Among 11 crystals of space group Pmma, we look for one with a formation energy within 0.100 eV/atom of −2.835 eV/atom. Calculations with r2SCAN in GPAW are run for one candidate at a time.

Below, each candidate is listed with its mean atomic mass, which is known beforehand.

```
candidate   mean atomic mass (u)
RhW                          143
SnSiO4                        35
NbWAsC                        91
YHfNO2                        63
TiNbO4                        34
Li2BiSbTe4                   107
ScHfGa4                       84
TiPd                          77
NbHg                         147
NbCd                         103
Pb2SO                        116
```

Earlier results for crystals of space group Pmma show that those with a higher mean atomic mass mostly have a higher formation energy. This guides the choice. The first candidate is NbWAsC, with a formation energy of −0.076 eV/atom. To bring the value down, we pick a crystal whose mean atomic mass is lower: TiNbO4, at 34 u. The result is −2.918 eV/atom. The search is therefore complete after two runs, and this crystal is the answer.